Which of 12 crystals of two elements has a longitudinal speed of sound of 3.69 km/s, within 0.20 km/s? Candidates are calculated one at a time with PBE in Quantum ESPRESSO 7.5.

Earlier calculations provide the mean nearest-neighbour distance for all candidates, as listed below.

| candidate | mean nearest-neighbour distance (Å) |
|---|---|
| MnAl (P4/mmm) | 2.620 |
| ZnAu3 (Cu3Au type) | 2.893 |
| AuPd3 (Cu3Au type) | 2.826 |
| NaI (rock salt) | 3.267 |
| ScRu (CsCl type) | 2.779 |
| ScS (rock salt) | 2.609 |
| LaS (rock salt) | 2.944 |
| ZrCd3 (Cu3Au type) | 3.127 |
| NbN (rock salt) | 2.209 |
| CuAu (P4/mmm) | 2.737 |
| ScSi3 (Cu3Au type) | 2.804 |
| BePd (CsCl type) | 2.451 |

For crystals of two elements, earlier results indicate that the longitudinal speed of sound is mostly lower when the mean nearest-neighbour distance is larger. This rule guided the next choice. Starting with ScS, the calculated longitudinal speed of sound is 6.89 km/s. Too high a value calls for a larger mean nearest-neighbour distance. The next candidate, ZrCd3 with 3.127 Å, gives 3.81 km/s. Since the result agrees with 3.69 km/s, this crystal is the one that was looked for.